Tuning the density of MnCo (CsCl type) through the biaxial strain in the (111) plane

Using PBEsol in VASP 6.6.1, we look for the biaxial strain in the (111) plane that brings the density of MnCo (CsCl type) to 8.1 g/cm³, within 0.1 g/cm³. We're limited here, because the only settings available for a run are -3, -1.5, 0, +1.5 and +3 %.

First we try 0 %. That gives 8.5 g/cm³. What we have so far is too high. Physics helps here: stretching a crystal usually lowers its density. Following that, the next setting is +3 %, and it gives 8.2 g/cm³. That result is within the tolerance, and the search ends.